Which of 14 crystals that contain hafnium has a longitudinal speed of sound of 3.9 km/s, within 0.1 km/s? The longitudinal speed of sound is calculated with PET-OMat-S in UPET, one candidate at a time.

The following values of volume per atom come from earlier calculations on the candidates.

| candidate | structure | volume per atom (Å³) |
|---|---|---|
| ZrHfCo4 | F-43m | 13.57 |
| HfTa2Si6 | C222 | 15.19 |
| Hf2TaW2C5 | C2/m | 11.40 |
| HfVNi4 | Pmmn | 12.86 |
| Hf2Si3Ge | C2 | 16.68 |
| HfSe2 | Pca2_1 | 23.18 |
| ZrHf3Mn8 | P3m1 | 14.10 |
| Hf3C2N | Immm | 12.25 |
| HfTaVC3 | P3m1 | 10.89 |
| Zr3Hf2CN4 | I4mm | 12.13 |
| HfSi5N8 | R-3m | 9.35 |
| ZrHfTi2Si8 | Amm2 | 15.51 |
| Hf2TiSi6 | C222 | 15.62 |
| Hf3Ga3Mo2 | P6_3/mcm | 17.66 |

Among crystals that contain hafnium, a larger volume per atom has mostly gone with a lower longitudinal speed of sound in earlier results. The choice of the next candidate relies on this, within crystals that contain hafnium only.

The first candidate is Zr3Hf2CN4, with a longitudinal speed of sound of 6.7 km/s. The next candidate, Hf2Si3Ge, has a larger volume per atom of 16.68 Å³ and gives 5.3 km/s. Above target, so a larger volume per atom is needed. Hf3Ga3Mo2, at 17.66 Å³, gives 4.6 km/s. This is too high, so a crystal with a larger volume per atom is next: HfSe2, with 23.18 Å³. It gives 3.9 km/s. This matches the target of 3.9 km/s within the tolerance, so the crystal is the one looked for.